The goal is the biaxial strain in the (001) plane that brings the volume per atom of GeSn (C2/m) to 24.159 Å³, within 0.030 Å³. We calculate with optB86b-vdW in VASP. The data set contains runs at 0, +0.75, +1.5 and +2.25 % only.

A first run at 0 % returns 23.488 Å³. Because the value is too low and stretching a crystal usually gives it more volume, the search chooses +1.5 % next. That run returns 23.957 Å³. From a linear estimate through the last two points, the target lies near +2.15 %. We take +2.25 %, the nearest setting, and get 24.167 Å³. The result is close enough to the target, and no further run is needed.